At which share of Ag replaced by Au does the band gap of AgHgTeI (Pmma) reach 0.89 eV, within 0.06 eV? This is determined by calculations with r2SCAN in VASP 6.6.1. Prior to these calculations, all structures had been relaxed with PBEsol. Only the settings 0, 25, 50, 75 and 100 % are available for calculation.

The search begins at 75 %, which gives 0.69 eV.
Result too low. A second setting, 100 %, is tested to fix the direction. It gives 0.44 eV.
A straight line through the last two runs reaches the target at about 55 %. The nearest available setting, 50 %, gives 0.86 eV.
This is within the tolerance, and the search ends.